Which of 15 crystals that contain tantalum has a formation energy of −1.9993 eV/atom, within 0.1000 eV/atom? We calculate the formation energy for one candidate at a time with PBEsol in VASP.

For all candidates, the mean atomic mass is known in advance:

```
candidate     structure  mean atomic mass (u)
LuTa2AlO8            P2                    58
Ta3Nb             Fm-3m                   159
TaNb2Co3             Cm                    91
Ta2BiPSe4O4          Cm                    82
TaNb4Ru5           P2/m                   106
Sr5Ta2Nb2O15      P-3m1                    51
Ti2TaSi3C6         P3m1                    36
Ta2CS          P6_3/mmc                   101
Ca3Ta4SnO14        R-3m                    54
TaHgS2             R-3m                   111
TaV2Mn3Sn2         Amm2                    86
ScTaO4             C2/m                    48
TaInPb2O6          I4/m                    81
ScTaIn2As2         F222                   101
TaWMo3P5           P3m1                    81
```

The choice follows a trend seen in earlier results for crystals that contain tantalum. When the mean atomic mass is higher, the formation energy is mostly higher too.

The first candidate is LuTa2AlO8. Its formation energy comes out as −3.1698 eV/atom.

Below the target, so we move to a higher mean atomic mass. TaNb2Co3 has 91 u and gives −0.0405 eV/atom.

Too high. We pick a candidate with a lower mean atomic mass, TaInPb2O6 (81 u). The result is −1.9317 eV/atom.

The search is complete. This is the crystal it was looking for.